# Maximum zone-centre phonon frequency without LO shift of BaSrO2 (P4/mmm) as a function of pressure

Target: maximum zone-centre phonon frequency without LO shift of BaSrO2 (P4/mmm) at 319 cm⁻¹ ± 3 cm⁻¹. Variable: pressure. Method PBEsol, program VASP 6.6.1. Runs are available only at 0, 3, 6 and 12 GPa.

Start at 3 GPa. Result: 305 cm⁻¹.

Low by more than the tolerance. Second point at 0 GPa: 290 cm⁻¹.

A line through the last two results gives about 5.8 GPa. Nearest setting is 6 GPa, result 319 cm⁻¹.

The result is close enough to 319 cm⁻¹. Search ends.